**Search for a given Debye temperature among crystals that contain tantalum**

The question was which of 10 crystals that contain tantalum had a Debye temperature of 557 K, within 10 K. The Debye temperature was calculated for one candidate at a time with PET-OMat-S in UPET.

The candidates are listed below with their known mean atomic mass.

| candidate | mean atomic mass (u) |
|---|---|
| TaW2CN2 (P3m1) | 98.11 |
| TaV4FeO12 (Cmmm) | 35.14 |
| TaNb3PN3 (Pm) | 66.58 |
| TaPt2Si3 (Pmc2_1) | 109.23 |
| TaW3CN3 (P3m1) | 98.31 |
| Ta3Nb4W (Pmmm) | 137.29 |
| Zr2TaMoB8 (Pmmm) | 45.49 |
| Ta2W3 (C2/m) | 182.68 |
| TaW2Si6 (C2/m) | 79.68 |
| Ta2W2Si7Ge (Imm2) | 83.23 |

For crystals that contain tantalum, earlier results indicated that the Debye temperature was mostly lower where the mean atomic mass was higher. This rule guided the search. Ta3Nb4W was calculated first. Its Debye temperature was 179 K. To raise the value, Zr2TaMoB8 was calculated next, its mean atomic mass being 45.49 u and thus lower. The result was 785 K. A linear estimate from the last two results placed the target near a mean atomic mass of 80.03 u. The closest candidate left was TaW2Si6, with 79.68 u, which gave 545 K. Since the value fell short of the target, the next candidate was TaNb3PN3, with a lower mean atomic mass of 66.58 u. Its result was 598 K. After four runs, the search ended without a match. The results so far and the rule that guided the search placed the mean atomic mass of the wanted crystal between 66.58 u and 79.68 u, but none of the untried candidates fell in that range. The closest result was that of TaW2Si6, at 545 K.